Matching a wanted formation energy among crystals that contain copper

This section looks for one among 13 crystals that contain copper with a formation energy of -0.52 eV/atom, within 0.04 eV/atom. Candidates are calculated one at a time with PBE in VASP. Below, the mean nearest-neighbour distance of each candidate is given. All values stem from earlier calculations.

| candidate | structure | mean nearest-neighbour distance (Å) |
|---|---|---|
| NbCu3Se4 | P-43m | 2.4654 |
| Cu3Mo | P-6m2 | 2.5990 |
| Co3Ni4Cu | P4mm | 2.4706 |
| In3Cu | P4/mmm | 2.9580 |
| Sr2CuCBr | P4/mmm | 2.5452 |
| CuAuI2 | P3m1 | 2.6657 |
| Sr4CuAgO8 | C2/m | 2.1211 |
| ScCu2 | I4_1/amd | 2.7010 |
| LiCu3O8 | Amm2 | 1.7716 |
| InCu2Ag | P3m1 | 2.6643 |
| CdCuSn2O4 | Imm2 | 2.0840 |
| Fe2Co3Cu3 | P4mm | 2.4787 |
| CuIr | P4/nmm | 2.5989 |

For crystals that contain copper, a larger mean nearest-neighbour distance mostly goes with a higher formation energy. The search uses this as a guide.

1. CuAuI2 is the first candidate. Its formation energy is -0.13 eV/atom.
2. The result is too high. The next candidate is NbCu3Se4, with a smaller mean nearest-neighbour distance of 2.4654 Å. It gives -0.53 eV/atom.

This crystal is the one sought. The search took two runs.